The task is to find the pressure at which TaC (rock salt) has an elastic constant C11 of 836.5 GPa, to within 4.0 GPa. I use PBEsol in VASP for the runs. Runs are possible at 0, 2, 4, 6 and 8 GPa, and at no settings outside this list.

The run at 0 GPa comes first and gives 768.6 GPa. Because the first run, at the end of the range, gave a value that was too low, I could only move in one direction. I chose 2 GPa and obtained 787.8 GPa. A linear estimate from the last two runs puts the target near 7.1 GPa, so I run at 8 GPa, the closest setting available. It gives 844.2 GPa. I choose 6 GPa, between 2 GPa and 8 GPa, because the target lies between their results. This gives 825.5 GPa. This search found no setting within the tolerance. The target, 836.5 GPa, lies between the results of the neighbours 6 GPa and 8 GPa. I keep 8 GPa as the closest, with 844.2 GPa, and a linear estimate between the two gives about 7.2 GPa.